At which biaxial strain in the (001) plane does the density of ZrHf2TiO8 (P-42m) come to 8.06 g/cm³, within 0.02 g/cm³? The following runs with PW91 in SIESTA settle this. Runs are limited to -2.4, -1.2, 0, +1.2 and +2.4 %, and no other setting can be chosen.

The first run, at 0 %, gives 7.84 g/cm³.

The next run uses -2.4 %. It was chosen because the value so far is too low and because stretching a crystal usually lowers its density. The result is 8.05 g/cm³.

With that, the target is reached within the tolerance and the workflow stops.